The question now is which of 12 crystals that contain germanium has a density of 7.6 g/cm³, to within 0.2 g/cm³. I calculate the density with vdW-DF-cx in SIESTA, one candidate at a time. The table below lists the mean atomic mass of each candidate, which is already known.

```
candidate	structure	mean atomic mass (u)
Si3Ge2C	I-4m2	40.25
CuGeAsSe	R3m	72.52
Co4Si3Ge	R3	49.08
Ge5Sn3	Pm	89.91
Ge2Pb3C	Cm	129.81
NiPt3Si2Ge2	Pm	105.67
Ti3VSi2Ge2	Pm	49.50
GePbO2	P4mm	77.96
ZnGeN2	P3m1	41.51
Ge6Te3Se2S	C2/m	84.05
Mg2SiGeSe6	R3	62.32
NbRhGe	half-Heusler	89.48
```

I rely on a pattern seen earlier for crystals that contain germanium: those with a higher mean atomic mass mostly show a higher density.

1. I start with Ge5Sn3, whose density comes out at 5.3 g/cm³.
2. The result is too low. The next candidate should have a higher mean atomic mass, so I take Ge2Pb3C, with 129.81 u, and obtain 7.7 g/cm³.

That meets the target 7.6 g/cm³ within the tolerance, so the search ends with this crystal.